We run VASP with r2SCAN at several values of the biaxial strain in the (100) plane until the density of Al2Ni (C2/m) lies within 0.010 g/cm³ of 4.603 g/cm³. Runs are possible only at -1.5, -0.75, 0, +0.75 and +1.5 %, and the search therefore stays within this set.

We start at 0 % and obtain 4.707 g/cm³.

So far the value is too high. We know that stretching a crystal usually lowers its density. The next run therefore uses +1.5 % and returns 4.606 g/cm³.

With this result inside the tolerance around the target of 4.603 g/cm³, the search concludes after two runs.